The aim is to find, among 8 crystals that contain yttrium, one with a transverse speed of sound of 3.15 km/s within 0.07 km/s. Candidates are calculated one at a time with PBEsol in the unnamed plane-wave code.

Values of mean nearest-neighbour distance from prior calculations are available for all candidates:

```
candidate  structure  mean nearest-neighbour distance (Å)
LuYB4C4         P4/m                               1.7377
Lu3YO6            Pm                               2.2095
Y4InN5          R-3m                               2.4012
YAlO3            R32                               2.0069
YCdPd          P-62m                               2.8401
YAs        rock salt                               2.8743
Y2GaInO6       P-6m2                               2.0577
YFe2Si2       I4/mmm                               2.4024
```

Earlier results for crystals that contain yttrium show that those with a larger mean nearest-neighbour distance mostly have a lower transverse speed of sound. This guides the choice of candidates.

The calculation for LuYB4C4, the first candidate, gives a transverse speed of sound of 4.67 km/s.

Since the result is too high, Y4InN5 is chosen next for its larger mean nearest-neighbour distance of 2.4012 Å. The result is 4.07 km/s.

As the value is above the target, YCdPd is tried next, having a larger mean nearest-neighbour distance (2.8401 Å). It yields 1.73 km/s.

As the value is below the target, YFe2Si2 is tried next, having a smaller mean nearest-neighbour distance (2.4024 Å). It yields 3.85 km/s.

Status: no match. Wanted mean nearest-neighbour distance: between 2.4024 Å and 2.8401 Å, as inferred from the results so far and the search rule. Untried candidates in that range: none. Closest result: YFe2Si2, 3.85 km/s.